The task is to find which of 10 crystals that contain zinc has a Young's modulus of 60 GPa, within 2 GPa. The Young's modulus is calculated for one candidate at a time, with SevenNet-l3i5 in SevenNet. Each candidate has already had its volume per atom calculated, and these earlier results are summarised below.

| candidate | volume per atom (Å³) |
|---|---|
| ZnCuSn2O4 (P4mm) | 16.23 |
| MgZn2Se3 (I-4m2) | 24.76 |
| Na2TaZnO4 (P-6m2) | 14.44 |
| Zn2CdSnO4 (C2/m) | 13.08 |
| Zn2Si2GeO8 (C2/m) | 11.46 |
| K2MgZnF6 (Fm-3m) | 13.70 |
| MgZn3Cd2O6 (R3) | 13.82 |
| Zn7HgSe7S (Pm) | 24.10 |
| Mg4Zn2CdO7 (C2/m) | 10.46 |
| Zn3Cd2Te3Se2 (Cm) | 29.59 |

For crystals that contain zinc, earlier results indicate that the volume per atom and the Young's modulus mostly move in opposite directions, with a larger volume per atom going with a lower Young's modulus. We let this guide the search. Beginning with MgZn3Cd2O6, we find a Young's modulus of 84 GPa. The value is too high. A larger volume per atom should help, so we take ZnCuSn2O4, whose volume per atom is 16.23 Å³, and obtain 61 GPa. This crystal satisfies the target of 60 GPa, which ends the search.